The target is a mean nearest-neighbour distance of 2.5240 Å for Al2SbAs (P-4m2), within 0.0006 Å. The corresponding strain along [110] under uniaxial stress is located by a sequence of PBE+D3(BJ) calculations in VASP. Calculations can be carried out only at -2, -1, 0, +1 and +2 %.

A first calculation at 0 % gives 2.5291 Å.

The current value is too high. It is known that stretching a crystal usually moves its atoms apart. The search therefore moves to -1 %, which yields 2.5262 Å.

A straight line through the last two runs reaches the target at about -1.8 %. The nearest available setting, -2 %, gives 2.5236 Å.

The result is within the tolerance, so the search is complete after three runs.